**Finding a target maximum atomic spin moment among films that contain chromium**

Target maximum atomic spin moment: 3.245 μB, within 0.100 μB. Candidates: 14 films that contain chromium. Calculated one by one, PBEsol, the unnamed code.

Earlier calculations give the mean nearest-neighbour distance of each candidate. They are listed below.

| candidate | crystal structure | film | mean nearest-neighbour distance (Å) |
|---|---|---|---|
| CrB2(10-11) | P6/mmm | 3.9 Å | 1.82 |
| CsCrCl3(010) | C2/m | 7.1 Å | 2.56 |
| Y4CrNi3(001) | – | 11 Å, Cr at the surface | 2.66 |
| CrW2MoN4(010) | Cm | 4.2 Å | 2.01 |
| NaCr2Ag3O4(10-10) | – | 10 Å, Na at the surface | 2.03 |
| TiCrO4(100) | Pmn2_1 | 4.4 Å | 1.74 |
| CrF3(10-10) | R-3c | 7.1 Å | 1.83 |
| CrTe(11-20) | NiAs type | 10.1 Å | 2.69 |
| Cr2GaC(10-10) | P6_3/mmc | 4.9 Å | 2.10 |
| TaCrN2(010) | Cm | 4.1 Å | 1.96 |
| V13Cr3Pt2(101) | – | 11 Å, Cr at the surface | 2.43 |
| VCr2As2I2(001) | C2/m | 6.1 Å | 2.57 |
| Ti3CrCN3(010) | Cm | 7.5 Å | 1.97 |
| Ti3Cr2N5(100) | C2/m | 17.0 Å | 1.97 |

We pick using a trend seen before in films that contain chromium. Those with a larger mean nearest-neighbour distance mostly have a larger maximum atomic spin moment. The trend is not assumed beyond films that contain chromium. Began with Ti3Cr2N5(100), which gives 1.741 μB. Under target, so larger mean nearest-neighbour distance next. Candidate V13Cr3Pt2(101), mean nearest-neighbour distance 2.43 Å. Result: 1.500 μB. V13Cr3Pt2(101) does not follow the rule. Other factors besides mean nearest-neighbour distance matter. Going on. Under target, so larger mean nearest-neighbour distance next. Candidate CrTe(11-20), mean nearest-neighbour distance 2.69 Å. Result: 3.292 μB. That matches the target of 3.245 μB. This is the crystal we looked for.